# Adjustment of thickness of a film with (100) faces to set the minimum direct gap of Ca2PtO4 (Pbam)

Calculations with SCAN+rVV10 in VASP were used to find the thickness of a film with (100) faces giving Ca2PtO4 (Pbam) a minimum direct gap of 0.612 eV, within 0.006 eV. The crystal structures had been relaxed with HSE06 beforehand. Only the settings 5.7, 8.6, 11.4 and 14.3 Å were available for the runs.

A first run at 8.6 Å gave 0.623 eV.

The result exceeded the target, but a single run gave no direction. A second run at 11.4 Å gave 0.765 eV.

Since the last step went the wrong way, 5.7 Å, on the opposite side, was tried next. It gave 0.608 eV.

This was within the tolerance, and the search ended after three runs.